With RPBE in Quantum ESPRESSO 7.5, 10 crystals that contain silicon are calculated one at a time until a mean nearest-neighbour distance within 0.0100 Å of 2.3641 Å is found. Known mean atomic mass of the candidates:

| candidate | mean atomic mass (u) |
|---|---|
| SiC (zinc blende) | 20 |
| ZrCo2Si2 (I4/mmm) | 53 |
| LaFePtSi2 (I-4m2) | 89 |
| HfSiS (P4/nmm) | 80 |
| CrMoSi2 (P2_1) | 51 |
| ZrSiS (P4/nmm) | 50 |
| SiSn3 (P3m1) | 96 |
| ZrHf3Si4S4 (I4mm) | 72 |
| Si5Ge3 (P-43m) | 45 |
| VCrSi2 (P2_1) | 40 |

Among crystals that contain silicon, earlier calculations indicate that a higher mean atomic mass usually goes with a larger mean nearest-neighbour distance, and the search is guided accordingly. Si5Ge3 is calculated first, giving a mean nearest-neighbour distance of 2.4058 Å. The result exceeds the target. The next candidate therefore has a lower mean atomic mass: VCrSi2 (40 u), which gives 2.3600 Å. This crystal meets the target of 2.3641 Å, which concludes the search after two runs.